### Finding the biaxial strain in the (0001) plane at which ZnCdTe2 (P3m1) reaches the wanted mean nearest-neighbour distance

The question is at which biaxial strain in the (0001) plane the mean nearest-neighbour distance of ZnCdTe2 (P3m1) reaches 2.7225 Å, within 0.0010 Å. I answer it with PBE calculations in VASP. Keep in mind that the setup allows -0.75, 0, +0.75 and +1.5 % and nothing else.

My first run is at 0 %. It gives 2.7293 Å. The value so far is too high. Since stretching a crystal usually moves its atoms apart, I move to -0.75 %, which gives 2.7226 Å. That is within the tolerance, and the search stops here.